Calculations with PBEsol in the unnamed plane-wave code are used to find the pressure at which the change in volume per atom of Ti4CN3 (Pmmm) comes to -2.90 %, within 0.10 %. The runs are limited to 3, 6, 9 and 12 GPa, and no other settings can be calculated.

A first run was made at 3 GPa, giving -1.00 %.

The first run used an extreme setting and gave too high a value. The search can therefore proceed in one direction only, and 9 GPa is selected next. The result is -2.86 %. The value is accepted, since it falls within the tolerance of the target. The search ends after two runs.